Which of 8 crystals that contain sulfur comes to an elastic constant C33 of 115.23 GPa, give or take 2.00 GPa? To find out, PET-OMat-S calculations in UPET are run for one candidate at a time.

The following table gives, for each candidate, the mean nearest-neighbour distance obtained in earlier calculations.

| candidate | structure | mean nearest-neighbour distance (Å) |
|---|---|---|
| Cd2HgSe2S | P3m1 | 2.6365 |
| Mn2TeS | R-3m | 2.6023 |
| Zn3Te2S | P3m1 | 2.5166 |
| AuSbS2 | R-3m | 2.7494 |
| MgZn3CdS5 | R3m | 2.3877 |
| LiCuS | P4_2/mmc | 2.4136 |
| Ni3SeS | R32 | 2.2736 |
| TiCdCu2S4 | I-42m | 2.3391 |

Within crystals that contain sulfur, previous results suggest that a larger mean nearest-neighbour distance usually comes with a lower elastic constant C33, so the mean nearest-neighbour distance serves as a guide. The first candidate is LiCuS, with a calculated elastic constant C33 of 111.43 GPa. As the result is too low, the search moves to a smaller mean nearest-neighbour distance and takes MgZn3CdS5 (2.3877 Å), which comes out at 115.02 GPa. The result lies within the allowed deviation from the target, and this crystal ends the search.